**Locating the strain along [100] under uniaxial stress at which ZrHf2TiN4 (C2/m) reaches a target density**

At which strain along [100] under uniaxial stress does the density of ZrHf2TiN4 (C2/m) reach 9.990 g/cm³, within 0.008 g/cm³? This is answered with MACE-MPA-0 calculations in MACE 0.3.16. The available settings are limited to -2, -1, 0, +1 and +2 %.

The first run, at 0 %, gives 10.073 g/cm³. The value is too high. Since stretching a crystal usually lowers its density, the next setting is +1 %, which gives 10.032 g/cm³.

A straight line through the last two runs reaches the target at about +2.0 %. The nearest available setting, +2 %, gives 9.991 g/cm³. The target is 9.990 g/cm³, and this result is within tolerance. The search ends after three runs.